# Screening of crystals that contain zinc for a prescribed band gap

Target: band gap of 2.32 eV, tolerance 0.09 eV. Candidates: 13 crystals that contain zinc. Method: r2SCAN+rVV10. Program: VASP. Calculations are made one candidate at a time. Atomic positions and cell parameters were taken from a preceding PBEsol relaxation. The mean atomic mass of each candidate is already known and is listed below.

```
candidate,mean atomic mass (u)
MgZnSeS (R3m),50
Ti3Zn5 (P4/mmm),59
Zn5PbSe4S2 (Cm),76
Zn3HgTe4 (R3m),113
Zn4HgS5 (R3m),62
MgZn2O3 (I-4m2),34
ZnTe (zinc blende),96
Zn4TeSe2S (Pm),72
SrZnCuGe2 (I-4m2),72
Zn4HgTe5 (R3m),110
MgZn2S3 (R3m),42
ZnCdSe2 (P3m1),84
MgZnO2 (P4/mmm),30
```

In earlier results for crystals that contain zinc, crystals with a higher mean atomic mass mostly had a smaller band gap, and this is used to direct the search. For Ti3Zn5, the first crystal calculated, the band gap comes out as 0.00 eV. Since the value falls short of the target, the search moves to a lower mean atomic mass. MgZnO2, at 30 u, gives 2.27 eV. The result agrees with the target of 2.32 eV within the tolerance. This crystal is therefore the one sought, found after two runs.